# Target lattice parameter a for ZnGeN2 (P-6m2): search over pressure

The aim is to find the pressure at which the lattice parameter a of ZnGeN2 (P-6m2) reaches 3.2288 Å, within 0.0030 Å. This is determined by calculations with PBE+D3(BJ) in VASP. Runs can be performed at 0, 1.5, 3 and 6 GPa, and at no other setting.

Starting at 6 GPa, the calculation returns 3.2199 Å. It is known that pressure usually shortens the lattice parameters. As the value was too low, the search moved to 1.5 GPa, and the result was 3.2447 Å. From a straight line through the two latest runs, the target lies at about 4.4 GPa. The nearest setting available is 3 GPa. It gives 3.2361 Å. Neither 3 GPa nor 6 GPa gives a result within the tolerance of the target value, although the target of 3.2288 Å lies between their results and no setting lies between them. The best available result is 3.2361 Å, at 3 GPa. By linear interpolation, the target would be reached near 4.4 GPa.